### Which of the crystals that contain sulfur has the wanted minimum direct gap?

Among 11 crystals that contain sulfur, we look for one with a minimum direct gap of 2.8 eV, within 0.2 eV. The minimum direct gap is calculated with HSE06+D3 using VASP, for one candidate after another.

Earlier calculations already give the mean nearest-neighbour distance of each candidate, as listed in the table below.

\begin{tabular}{lrr}
\hline
candidate & structure & mean nearest-neighbour distance (Å) \\
\hline
SO2 & Aea2 & 1.4228 \\
SnS2 & P6\_3mc & 2.5571 \\
AlSiPS & P3m1 & 2.2791 \\
Hf2TiSe4S2 & C2/m & 2.5440 \\
H3C4S3N & P2\_1/c & 1.3474 \\
H4CSN2 & P2\_1/c & 1.1412 \\
MoS2 & P6\_3/mmc & 2.3808 \\
C4S3Cl4 & P-1 & 1.6448 \\
CSO & R3m & 1.2900 \\
Zr2PtS6 & P-31m & 2.4440 \\
La2Te2S & R-3m & 3.0896 \\
\hline
\end{tabular}

For crystals that contain sulfur, a larger mean nearest-neighbour distance has mostly gone together with a smaller minimum direct gap in earlier results. We use this to decide which candidate to try. We begin with CSO. Its minimum direct gap comes out as 6.4 eV. This is above the target. A larger mean nearest-neighbour distance should help. SnS2 has a mean nearest-neighbour distance of 2.5571 Å, and its result is 2.5 eV. A straight line through the last two results puts the target at a mean nearest-neighbour distance of about 2.4596 Å. Of the remaining candidates, Zr2PtS6 comes nearest, with 2.4440 Å, and gives 2.3 eV. Contrary to the rule of thumb, Zr2PtS6 takes us further from the target. This shows that the mean nearest-neighbour distance is not the only thing that matters, and we go on. As the value falls short of the target, a crystal with a smaller mean nearest-neighbour distance is chosen next. This is MoS2, at 2.3808 Å, and the result is 2.2 eV. Here the result for MoS2 went the wrong way, against what the rule of thumb suggests. The mean nearest-neighbour distance is therefore not all that counts. We continue with the search. As the value falls short of the target, a crystal with a smaller mean nearest-neighbour distance is chosen next. This is AlSiPS, at 2.2791 Å, and the result is 2.9 eV. That is close enough to 2.8 eV, and the search ends with this crystal.